Finding a crystal with a chosen formation energy among crystals that contain titanium

The aim is to find, among 13 crystals that contain titanium, one with a formation energy of -0.7304 eV/atom within 0.0900 eV/atom. Candidates are calculated one at a time with r2SCAN in the unnamed code.

The table below lists the volume per atom for each candidate, taken from earlier calculations.

```
candidate   structure  volume per atom (Å³)
ZrTiN2         P4/mmm                10.920
TiZnO3         Pna2_1                 9.985
K2TiTeO6         Amm2                12.338
SrTiSnPbO6       Pmm2                12.992
HfTi7Si8           Pm                15.034
ZrTiPb2O6      P4/mmm                13.268
TiMoN2            R3m                12.012
Ti2PtMoSi4         Pm                14.901
Ti2NiIrGe2     Pmn2_1                14.556
NaTi2BiO6          R3                11.752
TiVGe4           F222                15.117
HfTi3N2          Amm2                13.053
TiMo5          P4/mmm                15.656
```

The choice is guided by earlier results for crystals that contain titanium: in these, a larger volume per atom mostly accompanies a higher formation energy.

For the first candidate, TiMo5, the formation energy is found to be -0.0911 eV/atom. As the value is above the target, Ti2PtMoSi4 is tried next, having a smaller volume per atom (14.901 Å³). It yields -0.4835 eV/atom. The last two results, joined by a straight line, point to a volume per atom near 14.426 Å³. The closest remaining candidate, Ti2NiIrGe2 (14.556 Å³), gives -0.7279 eV/atom. This crystal is the one sought, and the search ends here.